## Tuning the band gap of Na3PS4 (I-43m) by thickness of a film with (001) faces

The question is which thickness of a film with (001) faces gives Na3PS4 (I-43m) a band gap of 2.67 eV, within 0.02 eV. It was answered by calculations with PBEsol in VASP 6.6.1. Bear in mind that we can only look at 6.9, 10.4, 13.8 and 17.3 Å, since those are the settings for which runs can be done here.

The first run, at 17.3 Å, gives 2.32 eV. The first run sat at one end of the available settings and its value came out too low. That leaves only the settings on one side, so the next run uses 10.4 Å, which gives 2.49 eV. The change went the right way but too little. Pushing on to 6.9 Å gives 2.67 eV. That meets the target within the tolerance, which ends the search after three runs.